Density of ZrO2 (P4_2/nmc) as a function of pressure

Target: a density of 6.39 g/cm³ (within 0.01 g/cm³) for ZrO2 (P4_2/nmc). The pressure is varied and each setting is calculated with LDA in the unnamed plane-wave code. The answer is limited to the computed settings, which are 0, 1.5, 3 and 6 GPa.

A first calculation at 0 GPa yields 6.33 g/cm³. The last result is too low. As pressure raises the density, the next candidate is 3 GPa, whose run gives 6.42 g/cm³. A linear estimate through the last two points gives about 2.0 GPa, so the next run is at 1.5 GPa. It yields 6.37 g/cm³. No available setting meets the target. The neighbouring settings 1.5 GPa and 3 GPa bracket 6.39 g/cm³, yet both results fall outside the tolerance. Setting 1.5 GPa comes closest with 6.37 g/cm³, and linear interpolation places the target near 2.1 GPa.